Using SevenNet-0 in SevenNet 0.13.0, we calculate the elastic constant C44 of 13 crystals of space group P3m1 that contain nickel one by one until we find a value within 2 GPa of 23 GPa. Earlier calculations give the following values of formation energy for the candidates:

```
candidate    formation energy (eV/atom)
ZnInNiSn                         -0.170
FeCoNi                            0.069
MgNiCu                            0.069
Co3NiPt                           0.184
InNi2AuBi                        -0.044
ZnInNiSb                         -0.176
Fe2Co5Ni3                         0.061
Ti2CoNi2Si4                      -0.630
InNi2CuBi                         0.007
Al3NiAg                          -0.322
NiCuRh                            0.049
Ni3Si5Bi                         -0.294
InNi2AgBi                         0.017
```

We rely on a trend seen earlier for crystals of space group P3m1 that contain nickel: where the formation energy is higher, the elastic constant C44 is mostly higher as well. This helps decide which candidate comes next.

First up is InNi2AgBi, with a calculated elastic constant C44 of 18 GPa. The result falls short, so we pick FeCoNi, with a higher formation energy of 0.069 eV/atom. Its result is 22 GPa. That result is within the tolerance, so this crystal is the one sought.